**Screening crystals that contain lanthanum by band gap**

The target is a band gap of 3.67 eV, with a tolerance of 0.20 eV. There are 12 crystals that contain lanthanum to choose from. Each band gap comes from an LDA calculation in VASP. Geometries were taken from a PBEsol relaxation done beforehand.

For every candidate, the mean atomic mass is already available. The list follows.

```
candidate	structure	mean atomic mass (u)
LaCeMg2	Heusler	82
LaYAl2O6	I-42m	38
NaLaHf2O6	I-42m	61
La2ZrZnO6	Fm-3m	53
La3YSc4O12	Im-3m	44
La2Bi	I4/mmm	162
La2Ti2O7	Fd-3m	44
LaMnAs	P4/nmm	90
LaFeAsO	P4/nmm	71
LaTaO4	P2/c	64
LaMnSi2	Cmcm	63
LaAgSO	P4/nmm	74
```

For crystals that contain lanthanum, earlier data link mean atomic mass and band gap in opposite directions. A higher mean atomic mass mostly comes with a smaller band gap. The search follows this link.

The search starts with La2Ti2O7. The result is 2.82 eV.

The value falls short of the target. The search moves to a lower mean atomic mass. LaYAl2O6 has 38 u and gives 3.58 eV.

This crystal reaches 3.67 eV within the tolerance. The search stops here.